# Screening crystals that contain yttrium for a target mean nearest-neighbour distance

The question is which of 13 crystals that contain yttrium has a mean nearest-neighbour distance of 2.306 Å, within 0.040 Å. The mean nearest-neighbour distance is calculated with PET-MAD-S 1.6 in UPET 0.3.1, one candidate at a time.

The table below gives the known mean atomic mass of each candidate.

```
candidate             mean atomic mass (u)
YSc5N6 (P2/m)                         33.1
Lu2Y2N3F3 (Pm)                        62.7
LuYAl2O6 (R32)                        41.4
YAlO3 (P6_3/mmc)                      32.8
YPdBi (half-Heusler)                 134.8
Y3Sc2InN6 (Cm)                        46.3
YFe2Si2 (I4/mmm)                      51.4
Na2YAuI6 (Fm-3m)                     109.3
YSc2GaN4 (R3m)                        38.1
YH2Cl (P6/mmm)                        31.6
YSc2AlIn2N6 (C2)                      43.3
Li2YTe2F (Cmmm)                       62.8
Y2Mg3Cd5 (Amm2)                       81.3
```

Looking at earlier results for crystals that contain yttrium, the ones with a higher mean atomic mass mostly show a larger mean nearest-neighbour distance, so the mean atomic mass serves as a guide in the choice. For YFe2Si2, the first one tried, the mean nearest-neighbour distance is 2.408 Å. We are above the target, so I chose LuYAl2O6, which has a lower mean atomic mass (41.4 u). The calculation gives 1.950 Å. Drawing a straight line through the last two points, the target sits near a mean atomic mass of 49.2 u. The closest remaining crystal is Y3Sc2InN6, at 46.3 u, which gives 2.315 Å. So this crystal is the one, found after three runs.